## Matching a set value of band gap in a screen of crystals that contain barium

The search concerned 10 crystals that contain barium. A band gap of 2.81 eV, with a tolerance of 0.10 eV, was to be found, and the candidates were calculated one at a time at the r2SCAN level with VASP 6.6.1. For each candidate, the formation energy was determined in earlier calculations. These values are listed in the following table.

```
candidate               formation energy (eV/atom)
Ba2Cu2AsP (P-6m2)                           -0.895
BaHfFe2O6 (R32)                             -2.375
BaCaSnO4 (Cmc2_1)                           -2.605
BaAl2Pb3Bi2O12 (I4mm)                       -1.792
Ba4Zr2HfTiO12 (I4/mmm)                      -3.620
BaCaSn4Pb2O12 (P4/mmm)                      -2.002
Ba2NbFeO6 (Fm-3m)                           -2.893
BaSb2 (P6/mmm)                              -0.776
BaHf2SnO6 (Pmm2)                            -3.246
Ba2SrTi3O9 (Pm)                             -3.467
```

In earlier results for crystals that contain barium, candidates with a higher formation energy mostly showed a smaller band gap. The search is directed accordingly.

1. For BaHfFe2O6, calculated first, the result was 0.23 eV.
2. The value falls short of the target. Accordingly, Ba4Zr2HfTiO12, whose formation energy is lower at -3.620 eV/atom, was calculated next and yielded 2.87 eV.

This crystal is therefore the one that was sought, and the search is ended.